Setting the density of B5As2P3 (R3m) by strain along [0001] under uniaxial stress

The goal is the strain along [0001] under uniaxial stress at which B5As2P3 (R3m) has a density of 4.08 g/cm³, to within 0.01 g/cm³. Each run uses PBEsol in VASP 6.6.1. Only -3, -1.5, 0, +1.5 and +3 % are open to calculation.

The first setting tried is 0 %. It yields 3.98 g/cm³. The result is too low, and stretching a crystal usually lowers its density. So -1.5 % is the next setting. It yields 4.03 g/cm³. The linear estimate from the last two runs is about -3.0 %. We take -3 %, the nearest available, and obtain 4.08 g/cm³. This meets the target, 4.08 g/cm³, within the tolerance. The search took three runs.